The question was which of 10 crystals of space group P4/mmm had an effective electron mass of 0.544 mₑ, within 0.020 mₑ. We calculated the effective electron mass one candidate at a time, with PBEsol in FLEUR. The band gap of every candidate was already known from earlier calculations. Here they are.

```json
[
  {"candidate": "Ca2TiSnO6", "band gap (eV)": 1.8},
  {"candidate": "BaLi4Se2I2", "band gap (eV)": 1.4},
  {"candidate": "KLaSn2O6", "band gap (eV)": 1.5},
  {"candidate": "RbPbI2Br", "band gap (eV)": 1.2},
  {"candidate": "SrLi4Se2I2", "band gap (eV)": 2.0},
  {"candidate": "Sc2AlGaN4", "band gap (eV)": 0.4},
  {"candidate": "NaTi2BiO6", "band gap (eV)": 2.0},
  {"candidate": "NaAgCl2", "band gap (eV)": 1.2},
  {"candidate": "Ba2ZrPbO6", "band gap (eV)": 0.6},
  {"candidate": "CaLi4Se2I2", "band gap (eV)": 2.3}
]
```

The choice followed earlier results for crystals of space group P4/mmm. In these, the effective electron mass was mostly larger where the band gap was larger. The first candidate was NaTi2BiO6. Its effective electron mass came out as 0.672 mₑ. This was too high. We picked Ca2TiSnO6, with a smaller band gap of 1.8 eV. The result was 0.628 mₑ. From the last two results, a straight line pointed to a band gap near 1.4 eV. We took BaLi4Se2I2, whose band gap was 1.4 eV. It gave 0.558 mₑ. This was the one. It met the target of 0.544 mₑ, and the search ended after three runs.